The question here is at which pressure the heat capacity at 300 K of Li2AuSn (F-43m) reaches 22.50 J/(K·mol of atoms), within 0.09 J/(K·mol of atoms). It is answered with PBEsol calculations in VASP. Calculations for this entry are available only at 0, 4, 8 and 16 GPa.

A first calculation at 0 GPa returns 23.61 J/(K·mol of atoms). Too high at the extreme setting, so the next run moves inward. At 4 GPa the result is 23.00 J/(K·mol of atoms). Taking a straight line through the previous two runs, the target falls at about 7.3 GPa, and the closest setting that can be used, 8 GPa, produces 22.55 J/(K·mol of atoms). The result lies within the allowed deviation from the target, so the search ends after three runs.